Finding the strain along [100] under uniaxial stress that gives YScSi2O7 (C2) a target maximum zone-centre phonon frequency without LO shift

The goal is the strain along [100] under uniaxial stress that brings the maximum zone-centre phonon frequency without LO shift of YScSi2O7 (C2) to 1005.21 cm⁻¹, within 3.00 cm⁻¹. We calculate with PBEsol in the unnamed plane-wave code. For this question, the data set offers runs at -1, 0, +1 and +2 % and nowhere else.

A first run at 0 % returns 1041.62 cm⁻¹. Since the value is too high and one run gives no direction, the next run goes to +2 %. It returns 1006.36 cm⁻¹. With this result inside the tolerance, the search is complete.